# Adjusting the biaxial strain in the (0001) plane to reach a target mean nearest-neighbour distance in VSnS4 (P3m1)

For VSnS4 (P3m1), a mean nearest-neighbour distance of 2.4768 Å is wanted, with a tolerance of 0.0008 Å. The biaxial strain in the (0001) plane is changed from run to run, and the mean nearest-neighbour distance is calculated each time with PET-OMat-S+D3(BJ) in UPET 0.3.1. It should be kept in mind that runs are possible at -1, -0.5, 0, +0.5 and +1 % and at no other settings.

A value of 2.4726 Å is found in the first run, which is made at +0.5 %.

The result obtained so far is too low. This can be corrected by using the fact that stretching a crystal usually moves its atoms apart. On that basis +1 % is chosen, giving 2.4766 Å. This is within the tolerance, so the search is complete.